## Screening films that contain cobalt for a given density of states near the Fermi level

Among 11 films that contain cobalt, we look for one with a density of states near the Fermi level of 0.478 states/eV per atom, within 0.020 states/eV per atom. Each candidate is calculated in turn with PBE in Quantum ESPRESSO. Earlier calculations give the mean nearest-neighbour distance of each candidate:

\begin{tabular}{lrrr}
\hline
candidate & crystal structure & film & mean nearest-neighbour distance (Å) \\
\hline
SrCo2As2(101) & I4/mmm & 7.5 Å & 2.456 \\
CoSi2(110) & fluorite & 5.7 Å & 2.296 \\
CoCu(10-10) & P-3m1 & 8.7 Å & 2.454 \\
MnCoSb(110) & half-Heusler & 4.1 Å & 2.350 \\
CoAuSi2(010) & Pmn2\_1 & 5.5 Å & 2.331 \\
CoNi3Si4(100) & P2\_1/m & 7.7 Å & 2.293 \\
CoAuGe2(100) & Pmn2\_1 & 7.3 Å & 2.384 \\
CoMoSi(110) & half-Heusler & 5.9 Å & 2.327 \\
TiCo(110) & CsCl type & 12.7 Å & 2.517 \\
Co3Pd2Si5(110) & – & 10 Å, Pd at the surface & 2.410 \\
CoRu3(10-10) & – & 9 Å, Co at the surface & 2.580 \\
\hline
\end{tabular}

Earlier results for films that contain cobalt show that those with a larger mean nearest-neighbour distance mostly have a higher density of states near the Fermi level. This guides the choice among the candidates.

We begin with Co3Pd2Si5(110). Its density of states near the Fermi level comes out as 0.647 states/eV per atom. To lower the result, we choose MnCoSb(110), whose mean nearest-neighbour distance of 2.350 Å is smaller. The calculation gives 0.862 states/eV per atom. Contrary to the expectation from its mean nearest-neighbour distance, MnCoSb(110) is further from the target. We continue with this in mind. To lower the result, we choose CoSi2(110), whose mean nearest-neighbour distance of 2.296 Å is smaller. The calculation gives 0.484 states/eV per atom. The search stops here, since this crystal meets the requirement. It took three runs.